LDA calculations in FLEUR are used to find the pressure at which the band gap of HgF (I4/mmm) equals 1.551 eV to within 0.010 eV. The structures were not relaxed with the method used for these calculations. They come from an earlier relaxation with HSE06+D3. Runs are available at 0, 0.5, 1 and 1.5 GPa and at no other settings.

We begin at 0 GPa and obtain 1.748 eV. With the first run at a limit of the range and its value too high, the remaining choices all lie on one side. The run at 1 GPa yields 1.549 eV. That meets the target: at 1 GPa the result is 1.549 eV, found after two runs. Interpolation between the runs puts the setting for 1.551 eV itself at about 0.990 GPa.